The question is at which biaxial strain in the (110) plane the mean nearest-neighbour distance of Y2Mn2O7 (Fd-3m) reaches 1.960 Å, within 0.002 Å. Calculations with PBEsol in VASP 6.6.1 answer it. Only the settings -1, 0, +1 and +2 % are available for runs.

Run 1: 0 %. Result: 1.967 Å.

The last result was too high. It follows from physics that stretching a crystal usually moves its atoms apart. The search accordingly proceeds to -1 %. The run gives 1.956 Å. The search ends without a match. The target, 1.960 Å, falls between the results for -1 % and 0 %. These two settings are adjacent. Neither lies within the tolerance. The best result is 1.956 Å, obtained with -1 %. Interpolating linearly gives about -0.6 %.